We set out to find which pressure gives CuO2 (Fd-3m) a volume per atom of 10.96 Å³, within 0.10 Å³, by calculating with PBE in VASP. The choice is limited, as the calculations can be carried out only at 0, 2, 4 and 8 GPa.

A first calculation at 0 GPa comes out at 11.81 Å³. At this point the value is too high. It is well established that pressure lowers the volume per atom, so 2 GPa is the sensible next step. It gives 11.47 Å³. A linear estimate from the last two runs points to roughly 5.0 GPa, so the next run is at 4 GPa, the nearest available, giving 11.16 Å³. The last step went the right way but not far enough, so the next run is at 8 GPa, further on. It gives 10.64 Å³. The search ends without a match. The target of 10.96 Å³ lies between the results for 4 GPa and 8 GPa, which are neighbouring settings, but neither comes within the tolerance. The closer of the two is 4 GPa, at 11.16 Å³, and a straight line between the two results would reach the target at about 5.5 GPa.